The question is which of these 10 crystals of space group Pn-3m has a band gap of 4.425 eV, within 0.100 eV. The band gap is calculated with PBE in VASP 6.6.1, one candidate at a time.

The table lists the mean nearest-neighbour distance for each candidate, as obtained in earlier calculations.

| candidate | mean nearest-neighbour distance (Å) |
|---|---|
| Na2O | 2.1880 |
| In2S | 2.8479 |
| Mg3Sb2 | 2.8891 |
| GeC2N4 | 1.2904 |
| Cd3Bi2 | 3.0511 |
| Mg3As2 | 2.6913 |
| Zn3Bi2 | 2.8576 |
| Li2O | 1.8069 |
| Ca3MgSi2 | 3.0336 |
| Zn3P2 | 2.4728 |

Earlier results for crystals of space group Pn-3m show that those with a larger mean nearest-neighbour distance mostly have a smaller band gap. That guides the choice of the next candidate.

1. First up is In2S. Its band gap comes out at 0.000 eV.
2. Too low. The next candidate is Li2O, whose mean nearest-neighbour distance is smaller at 1.8069 Å, and it gives 2.709 eV.
3. The result is below the target, so I moved to a crystal with a smaller mean nearest-neighbour distance, namely GeC2N4 at 1.2904 Å. It gives 4.442 eV.

The value is acceptably close to 4.425 eV, which makes this crystal the answer.